At which shear strain between [110] and [001] the mean nearest-neighbour distance of LaCuTeO (P4/nmm) comes to 2.5035 Å, within 0.0010 Å, is settled here by calculations with PET-OMAD-S in UPET 0.3.1. Within this work, runs are possible at 0, +2.25, +4.5 and +6.75 % and at no other settings.

Starting at 0 %, the calculation gives 2.5100 Å. A value that is too high at an end of the range leaves just one direction to go. So the search moves to +4.5 %. This run gives 2.4974 Å. Linear estimation from the last two runs gives about +2.3 %. Of the available settings, +2.25 % lies nearest, and it yields 2.5030 Å. Since this result is close enough to the target of 2.5035 Å, the search ends.